**The lattice parameter c of NiCu (Cmmm) as a function of pressure**

The aim is to determine at which pressure the lattice parameter c of NiCu (Cmmm) reaches 4.1256 Å, within 0.0050 Å. This is addressed with calculations at the PET-OMat-S level in UPET. Calculations are available only at 0, 3, 6, 9 and 12 GPa.

Initially, a run is made at 0 GPa. It returns 4.1520 Å. Pressure usually shortens the lattice parameters, as is known. As the value so far is too high, the search continues with 6 GPa, which produces 4.1020 Å.

A straight line through the last two runs reaches the target at about 3.2 GPa. The nearest available setting lies at 3 GPa, where the result is 4.1259 Å. This lies within the tolerance, and no further runs are required.